Determination of the biaxial strain in the (001) plane that gives HfSi2GeO8 (I-4m2) a specified band gap

To establish the biaxial strain in the (001) plane that gives HfSi2GeO8 (I-4m2) a band gap of 1.787 eV, within 0.020 eV, a series of PBE calculations is run in VASP. All calculations used structures that had previously been relaxed with PBEsol. Calculations are available only at -3, -2, -1 and 0 %.

Initially, a run is made at 0 %. It returns 1.637 eV.

A value that is too low at the very edge of the range leaves only one direction open. Accordingly, -2 % is tried next, with a result of 1.838 eV.

Since the runs at -2 % and 0 % bracket the target, a setting between them is taken next. At -1 % the value is 1.732 eV.

The results for -2 % and -1 %, two neighbouring settings, enclose the target of 1.787 eV, and no setting between them is available. Neither result is within the tolerance. The closer one is -2 %, with 1.838 eV, and a straight-line estimate reaches the target at about -1.5 %.

The table below summarises every run described above, in the sequence in which it was performed.

| strain (%) | band gap (eV) |
|---|---|
| 0 | 1.637 |
| -2 | 1.838 |
| -1 | 1.732 |